The goal is to find the strain along [1-100] under uniaxial stress at which the maximum zone-centre phonon frequency without LO shift for WN2 (P-6m2) comes to 1089 cm⁻¹, within 1 cm⁻¹. I ran PBEsol calculations in the unnamed code at several settings. We can only run at -1, 0, +1 and +2 %, which means the closest match among those is the best we can report.

First run: 0 %, giving 1092 cm⁻¹. The value is above the target, but a single run doesn't show the direction. A second run at +2 % gives 1084 cm⁻¹. From the last two runs, a linear estimate gives about +0.8 %. The next run is at +1 %, the closest setting available, and it gives 1088 cm⁻¹. That's within the tolerance, so the search is done.

Below is the full list of runs, in the same order as they were carried out.

| strain (%) | max. phonon at Γ, no LO shift (cm⁻¹) |
|---|---|
| 0 | 1092 |
| 2 | 1084 |
| 1 | 1088 |